The aim was a mean nearest-neighbour distance of 1.882 Å for ScInCu2O4 (C2/m), within 0.001 Å, by adjusting the biaxial strain in the (001) plane. All runs were PET-OMAD-S calculations in UPET 0.3.1. The calculations can only be run at -3, -2, -1 and 0 %.

The first run, at 0 %, gave 1.899 Å. Because stretching a crystal usually moves its atoms apart, a value that is too high tells you which side of the range to search. I therefore went to −1 % and got 1.890 Å. Drawing a straight line through the last two results gives about −1.9 % for the target. The closest setting I could use was −2 %, and there the result was 1.882 Å. That falls within the tolerance, so no further runs were needed.